Goal: among 11 crystals of space group Imm2, find one whose effective hole mass is 0.31 mₑ within 0.04 mₑ. Method: PBEsol calculations in GPAW 26.7.0, one candidate after another. From earlier calculations, the minimum direct gap of every candidate is already known:

\begin{tabular}{lr}
\hline
candidate & minimum direct gap (eV) \\
\hline
MgZn2Se3 & 1.6 \\
Zn2CdSeS2 & 1.2 \\
SiGe5 & 0.5 \\
MgZn2Te3 & 1.5 \\
ZnCd2Te2Se & 0.6 \\
MgZn2S3 & 2.4 \\
MgZn2O3 & 1.4 \\
Cd3TeSeS & 0.5 \\
HfSi2PbO8 & 1.5 \\
ZnSiO3 & 2.5 \\
Lu4Cu4Se7S & 1.3 \\
\hline
\end{tabular}

Among crystals of space group Imm2, a larger minimum direct gap mostly goes with a larger effective hole mass, as earlier results show. We use this to choose among the candidates.

Starting with SiGe5, we obtain 0.06 mₑ.

The value is short of the target, so a crystal with a larger minimum direct gap comes next. For ZnCd2Te2Se, with 0.6 eV, the result is 0.14 mₑ.

The result is below the target. The next choice is a crystal with a larger minimum direct gap: Zn2CdSeS2, at 1.2 eV. It gives 0.29 mₑ.

The value is within the tolerance. This crystal is therefore the one sought, and the search ends after three runs.